Picking a crystal by its ionisation energy from among films with (100) faces

Among 14 films with (100) faces, I looked for an ionisation energy of 4.54 eV to within 0.20 eV, calculating one candidate at a time with LDA in SIESTA.

Here is the mean nearest-neighbour distance of each candidate, as found in earlier calculations.

| candidate | crystal structure | film | mean nearest-neighbour distance (Å) |
|---|---|---|---|
| TiO2(100) | rutile | 9.2 Å | 1.842 |
| YPO4(100) | – | 10 Å, O at the surface | 1.663 |
| ZnHg2Te2Se(100) | Imm2 | 8.8 Å | 2.613 |
| GaInTeS(100) | Pmn2_1 | 4.1 Å | 2.574 |
| Sc5InN6(100) | C2/m | 6.8 Å | 2.192 |
| CaMnO3(100) | Pnma | 5.3 Å | 1.870 |
| SnO2(100) | rutile | 4.8 Å | 2.026 |
| Al2Ga2In2Sb3As3(100) | – | 8 Å, Sb at the surface | 2.511 |
| ZnO(100) | P4_2/mnm | 5.5 Å | 1.852 |
| SnPbTeSe(100) | P4/nmm | 6.6 Å | 2.820 |
| BaZnAsF(100) | P4/nmm | 8.4 Å | 2.486 |
| HfTiO4(100) | I-4m2 | 7.8 Å | 1.887 |
| MgF2(100) | rutile | 13.9 Å | 1.951 |
| Al2Ga2In2As3P3(100) | – | 8 Å, P at the surface | 2.413 |

Earlier results offer a useful hint for films with (100) faces. Those with a larger mean nearest-neighbour distance mostly have a lower ionisation energy, so I chose with that in mind. I started with ZnHg2Te2Se(100), which gives 5.33 eV. The value is too high, so the next candidate has a larger mean nearest-neighbour distance: SnPbTeSe(100), at 2.820 Å, giving 4.41 eV. That meets the target of 4.54 eV, so this crystal is the one.